Target: a density of 9.479 g/cm³ for Pt4Se5S3 (P3m1), within 0.004 g/cm³. Setting varied: biaxial strain in the (0001) plane. Method: PBE+D3(BJ) in VASP. The data set covers -2.4, -1.6, -0.8 and 0 % and no other settings.

We start at 0 %. This gives 9.396 g/cm³. The last value was too low. It is known that stretching a crystal usually lowers its density. The next run therefore uses -1.6 %, and the result is 9.463 g/cm³.

The direction is right, but the step was too small. A run at -2.4 % gives 9.478 g/cm³. The result is within the tolerance, so no further run is needed.